### Search for a target Debye temperature among crystals of space group Amm2

Among 9 crystals of space group Amm2, a crystal is sought whose Debye temperature equals 572.4 K, within 20.0 K. Each candidate is calculated in turn with SevenNet-l3i5 in SevenNet.

For each candidate, the mean nearest-neighbour distance is known from earlier calculations and is given here.

| candidate | mean nearest-neighbour distance (Å) |
|---|---|
| Mg14SiPb | 3.0904 |
| Sc2AlGaAs4 | 2.5518 |
| TiNbAl4 | 2.7384 |
| B4BiP3 | 2.0284 |
| MnCoB2 | 1.9666 |
| Nb7WCN5 | 2.1795 |
| B4SbP3 | 2.0112 |
| B4AsP3 | 1.9794 |
| Pd4Pt2Si2Ge | 2.4686 |

Previous results show a trend within crystals of space group Amm2: a larger mean nearest-neighbour distance mostly goes with a lower Debye temperature. The search uses this to choose.

The search starts with MnCoB2, whose Debye temperature is found to be 658.3 K. The value is above the target. Moving to a larger mean nearest-neighbour distance, the search turns to Nb7WCN5 (2.1795 Å), which gives 465.1 K. According to a linear estimate from the last two results, the target corresponds to a mean nearest-neighbour distance of about 2.0613 Å. The nearest remaining candidate is B4BiP3, at 2.0284 Å, which yields 595.6 K. The search ended without a match. Based on the results gathered and the rule that guided the search, the wanted crystal was expected to have a mean nearest-neighbour distance between 2.0284 Å and 2.1795 Å, yet none of the untried candidates fell within that range. The closest result was that of B4BiP3, at 595.6 K.